The elastic constant C44 of crystals of two elements and a search for a chosen value

Among 14 crystals of two elements, I searched for the one whose elastic constant C44 is 40.27 GPa, with a tolerance of 3.00 GPa. I calculated the elastic constant C44 for each candidate in turn using SevenNet-l3i5 in SevenNet 0.13.0. Earlier calculations give the volume per atom for every candidate. I list them below.

| candidate | structure | volume per atom (Å³) |
|---|---|---|
| CoRh | P3m1 | 12.60 |
| TiN | WC type | 9.91 |
| Li2La | cubic Laves | 26.24 |
| BaAl2 | cubic Laves | 26.19 |
| CuRu3 | P4/mmm | 13.56 |
| Al5Ni2 | P6_3/mmc | 14.20 |
| Fe5Pd | P-6m2 | 11.83 |
| Si11C | P3m1 | 18.81 |
| Si11Pb | P3m1 | 22.24 |
| CoSn | CsCl type | 15.70 |
| CdSe | rock salt | 23.76 |
| ZrAs | rock salt | 20.58 |
| ScGa3 | Cu3Au type | 17.53 |
| Ag3Sn | Fm-3m | 19.68 |

My choice was guided by a trend in earlier results for crystals of two elements: those with a larger volume per atom mostly have a lower elastic constant C44.

My first calculation was for CuRu3, with a result of 142.89 GPa. Because the result was too high, I looked for a larger volume per atom and chose Li2La at 26.24 Å³. I got 2.12 GPa. A linear estimate from the last two results pointed to a volume per atom of about 22.80 Å³. I picked Si11Pb, with 22.24 Å³, as the closest remaining crystal and obtained 26.08 GPa. A straight line through the last two results puts the target at a volume per atom of about 19.87 Å³. Of the candidates left, Ag3Sn (19.68 Å³) comes nearest, and it gave 21.13 GPa. For Ag3Sn, the value went in the wrong direction, which shows that the volume per atom alone does not decide the result. I kept on with the search. To bring the result up, I went to ScGa3, which has a smaller volume per atom (17.53 Å³). Its result was 18.23 GPa. Against my expectation, ScGa3 moved the result away from the target. So other things besides the volume per atom must play a role, and I carried on. Because the result was too low, I looked for a smaller volume per atom and chose Al5Ni2 at 14.20 Å³. I got 41.61 GPa. This crystal matches the target of 40.27 GPa within the tolerance, which ended my search.